### The minimum direct gap of crystals of space group R-3c: a search for a set value

Which of 12 crystals of space group R-3c has a minimum direct gap of 3.713 eV, within 0.200 eV? We calculate the minimum direct gap for one candidate at a time, with PW91 in GPAW. The crystal structures were relaxed beforehand with PBE. Each candidate's mean atomic mass is known in advance. It is listed below.

| candidate | mean atomic mass (u) |
|---|---|
| GaBO3 | 26 |
| Ga2S3 | 47 |
| Ga2O3 | 37 |
| LaCrO3 | 48 |
| Al2O3 | 20 |
| LiBiO3 | 53 |
| CdCO3 | 34 |
| MgCO3 | 17 |
| LiNbO3 | 30 |
| ZnCO3 | 25 |
| CaCO3 | 20 |
| In2O3 | 56 |

Earlier results hold a useful hint for crystals of space group R-3c. Those with a higher mean atomic mass tend to have a smaller minimum direct gap. So the mean atomic mass guides the search.

The search begins with CaCO3, which gives 5.091 eV. The value is above the target. Next comes LiNbO3, whose mean atomic mass is higher at 30 u. The result is 2.319 eV. The straight line through the last two results reaches the target at a mean atomic mass of about 25 u, and ZnCO3 (25 u) is closest among those left. It gives 4.491 eV. Linear estimate puts the mean atomic mass at about 27 u, so GaBO3 (26 u) is next. It gives 3.711 eV. The result is close enough to 3.713 eV, and the search stops here.